Search over biaxial strain in the (001) plane for a target volume per atom of SiGeSn2O8 (Immm)

At which biaxial strain in the (001) plane does the volume per atom of SiGeSn2O8 (Immm) come to 10.55 Å³? The tolerance is 0.03 Å³. Runs are done with rigid-ion Morse in LAMMPS 22 Jul 2025. The choice is limited to 0, +1, +2 and +3 %. Runs at other settings are not possible.

Run 1, at 0 %: 10.36 Å³.

The value so far is too low. It is known that stretching a crystal usually gives it more volume. So the next setting is +1 %. It gives 10.53 Å³.

This is within the tolerance. The search ends here.